The question is which strain along [11-20] under uniaxial stress brings the transverse strain of ZnCdTe2 (P3m1) to -0.471 %, within 0.050 %. It is answered by PET-MAD-S 1.6 calculations carried out with UPET. Runs are available at -1.5, -0.75, +0.75 and +1.5 % and at no intermediate or further settings.

The first calculation is done at -0.75 % and gives 0.253 %. So far the result is too high. From physics, a crystal that is stretched in one direction usually shrinks across it. Accordingly, +0.75 % was run next, and it gave -0.211 %. A straight line through the last two runs reaches the target at about +1.59 %. The nearest available setting is +1.5 %, which gives -0.437 %. This meets the target within the tolerance. The search stops here, with three runs made in total.